The study seeks the biaxial strain in the (001) plane at which Mg2As2O7 (C2/m) has an in-plane stress of 1.3 GPa, within 0.3 GPa. We run PBE in VASP to find it. Runs are available at -2, -1, +1 and +2 % and at no other setting.

A first calculation at −2 % gives −2.9 GPa.

It is known that more stretching needs more tensile stress. As the present result is too low, the search continues with +1 % and finds 1.4 GPa.

This falls inside the tolerance, and no further run is needed.

An interpolation between the runs places exactly 1.3 GPa at about +0.93 %.